Finding the biaxial strain in the (110) plane that gives SiO2 (I-4) the wanted density

At which biaxial strain in the (110) plane does the density of SiO2 (I-4) reach 2.076 g/cm³, within 0.006 g/cm³? We answered this with calculations using PET-OMAD-S in UPET 0.3.1. The available runs are restricted to -1.5, -0.75, 0, +0.75 and +1.5 %, and intermediate settings were not computed.

A first calculation at 0 % yields 2.045 g/cm³. Given that stretching a crystal usually lowers its density, a value that is too low points toward -1.5 %, and the run there gave 2.102 g/cm³.

The last two runs, joined by a straight line, suggest roughly -0.82 %, and the nearest setting we could use, -0.75 %, yields 2.074 g/cm³. The target, 2.076 g/cm³, is thus reached within the tolerance after three runs, and the search ends.